Density of states near the Fermi level across crystals of space group Pmmm that contain silicon and the search for a target value

We want to find, among 8 crystals of space group Pmmm that contain silicon, one with a density of states near the Fermi level of 0.63 states/eV per atom, give or take 0.01 states/eV per atom. I calculate the density of states near the Fermi level with LDA in SIESTA for one candidate after the other. The crystal structures were relaxed beforehand with a different method, PBEsol.

We already know the mean atomic mass of all the candidates. They are listed here:

| candidate | mean atomic mass (u) |
|---|---|
| Ti3TaSi4 | 54.61 |
| Ti3NbSi4 | 43.61 |
| HfTi3Si4 | 54.30 |
| ZrTi3Si4 | 43.40 |
| ZrHf3Si4 | 92.38 |
| TiTaSiGe | 82.38 |
| Pd2Pt2SiGe | 117.29 |
| Ti3VSi4 | 38.36 |

Among crystals of space group Pmmm that contain silicon, a higher mean atomic mass has mostly gone with a lower density of states near the Fermi level in earlier results. That helped decide which candidate to try.

First came Ti3TaSi4. Its density of states near the Fermi level came out at 0.58 states/eV per atom. That is too low, so the next candidate has a lower mean atomic mass: ZrTi3Si4, with 43.40 u. It gave 0.58 states/eV per atom. The value is too low, so the next choice was Ti3VSi4, whose mean atomic mass is lower at 38.36 u. It came out at 0.63 states/eV per atom. Since that is close enough to 0.63 states/eV per atom, this crystal is the one the search was meant to find, and the search ends after three runs.